# Picking out a crystal of wanted band gap from crystals that contain nitrogen

Which of 11 crystals that contain nitrogen has a band gap of 1.02 eV, within 0.10 eV? We calculate the band gap one candidate at a time with rSCAN in GPAW 26.7.0. All crystal structures used here come from an earlier relaxation with rev-vdW-DF2. Below, every candidate appears with its known mean atomic mass.

```
candidate        mean atomic mass (u)
GaInBN3 (Cmcm)                   39.6
YGaBN3 (Cmcm)                    35.2
AlN (P-6m2)                      20.5
AlB3PN3 (P-6m2)                  16.6
B2SbN3 (P3m1)                    30.9
InB7N8 (Amm2)                    18.9
B6PN5 (R32)                      13.8
BN (Fmm2)                        12.4
BN (NiAs type)                   12.4
BN (P-6m2)                       12.4
Al2PN (P-6m2)                    24.7
```

Among crystals that contain nitrogen, a higher mean atomic mass has mostly gone with a smaller band gap in earlier results, and the search uses this as a guide. We start with BN (P-6m2), which gives 4.85 eV. Too high. Moving to a higher mean atomic mass, we try GaInBN3 (39.6 u) and get 1.02 eV. That matches the target of 1.02 eV, and the search among crystals stops here.